Sought here is the thickness of a film with (11-20) faces that gives Zn4SeS3 (P3m1) a minimum direct gap of 2.323 eV within 0.030 eV. The values come from PBEsol in GPAW 26.7.0. Sampling is restricted to 3.8, 5.7, 7.7 and 9.6 Å, with nothing in between.

First run: 7.7 Å, giving 2.472 eV. One point cannot show which way lowers the value, so a second run is made at 3.8 Å: 2.920 eV. Since the last step moved away from the target, the next run is at 9.6 Å on the other side, giving 2.317 eV. This falls within the tolerance, so the search for 2.323 eV ends with three runs.